### Ag6AuPd (P4/mmm): biaxial strain in the (001) plane required for a given volume per atom

Calculations with MACE-MPA-0 in MACE 0.3.16 were used to find at which biaxial strain in the (001) plane the volume per atom of Ag6AuPd (P4/mmm) came to 17.294 Å³, within 0.010 Å³. The available settings were limited to -2.4, -1.6, -0.8 and 0 %, and no runs were made at other values.

The search began at -1.6 %, where the calculation gave 17.392 Å³. The value so far was too high. Since stretching a crystal usually gives it more volume, the next run used -2.4 %, which gave 17.291 Å³. With 17.291 Å³ at -2.4 %, the target of 17.294 Å³ was met after two runs. Interpolated between the runs, 17.294 Å³ itself would have been obtained at about -2.376 %.